The task is to find which of 11 crystals of space group P4/mmm that contain sulfur has a mean nearest-neighbour distance of 2.73 Å, within 0.04 Å. The mean nearest-neighbour distance is calculated for one candidate at a time with PBE in Quantum ESPRESSO. As a guide, the mean atomic mass of each candidate is tabulated below.

```
candidate	mean atomic mass (u)
Ba3ZnP2S	82
GePbSeS	98
Li4SO	13
SnPbSO2	78
BaCaS2	60
SnPb3TeS3	121
MoSO6	28
SrCaCu2S4	48
SnPbSeS	109
SnPb3Te3S	144
Rb4SeS	75
```

In earlier work on crystals of space group P4/mmm that contain sulfur, crystals with a higher mean atomic mass have mostly shown a larger mean nearest-neighbour distance. The next candidate is chosen with this in mind.

For SnPbSO2, the first candidate, the calculation gave 2.34 Å. As the value is too low, the search moved to a higher mean atomic mass, choosing SnPbSeS (109 u). The calculation gave 3.01 Å. A linear estimate from the last two results placed the target at a mean atomic mass of about 96 u. The nearest candidate left was GePbSeS (98 u), which gave 2.91 Å. Too high. Following the rule of thumb, Ba3ZnP2S was chosen next for its lower mean atomic mass of 82 u, and it gave 2.74 Å. This identifies the crystal in question, and no further candidates were examined.